Among 11 crystals that contain tin, one with a minimum direct gap of 1.67 eV is sought, within 0.08 eV. The candidates are calculated one by one with rVV10 in the unnamed plane-wave code.

Each candidate has a known mean nearest-neighbour distance from previous calculations. The table shows these values.

| candidate | structure | mean nearest-neighbour distance (Å) |
|---|---|---|
| Sn4NClF4 | Cm | 2.1966 |
| MgZnSn2O4 | P4/nmm | 2.0881 |
| SnO | Pnma | 2.1629 |
| SnH9C3Br | P2_1/m | 1.2818 |
| Sn4Te2SeS | Pm | 2.8118 |
| Sn4Se3S | Pm | 2.7735 |
| GeSnSb4Te8 | C2/m | 3.0702 |
| SrSnO2 | P4mm | 2.3040 |
| SnF4 | C2/c | 2.0803 |
| Ge2Sn2Se3S | Pm | 2.6439 |
| CdSn5S6 | Pm | 2.6785 |

Earlier results for crystals that contain tin show a trend. Those with a larger mean nearest-neighbour distance mostly have a smaller minimum direct gap. This trend guides the choice of candidates.

The first candidate is SrSnO2. Its minimum direct gap comes out as 1.50 eV. This is too low. So a crystal with a smaller mean nearest-neighbour distance is next: SnO, with 2.1629 Å. It gives 2.13 eV. A linear estimate from the last two results points to a mean nearest-neighbour distance near 2.2659 Å. The closest remaining candidate is Sn4NClF4 (2.1966 Å). Its result is 1.73 eV. This matches the target of 1.67 eV within the tolerance. The search ends with this crystal.